Target: a uniaxial stress of -2.54 GPa for SiGe (P3m1), within 0.30 GPa. The setting to vary is the strain along [0001] under uniaxial stress. All runs use PET-OMAD-S in UPET. Only -2, -1, +1 and +2 % can be used. Other settings are not available for runs.

A first calculation at +1 % gives 1.37 GPa.

The value so far is too high. It is known that more stretching needs more tensile stress. The next setting is therefore -2 %. It gives -2.72 GPa.

The result meets the target of -2.54 GPa within the tolerance. The search stops after two runs.

By interpolation, the setting for exactly -2.54 GPa is about -1.87 %.